Looking for the biaxial strain in the (001) plane that puts the minimum direct gap of ZnGa2CdCu2S6 (P1) at 0.919 eV to within 0.002 eV, using r2SCAN+D3(BJ) calculations in the unnamed plane-wave code. The available settings are limited to -2.4, -1.2, 0, +1.2 and +2.4 %, and the answer must be sought among these.

We started at 0 % and got 0.883 eV.

That falls short, but one run isn't enough to pick a direction. At +1.2 % we get 0.832 eV.

A straight line through the last two runs hits the target at about -0.8 %. The nearest available setting is -1.2 %, which gives 0.914 eV.

The last step helped but didn't reach the target. Next, -2.4 %, with 0.920 eV.

That matches 0.919 eV within the tolerance. Search finished.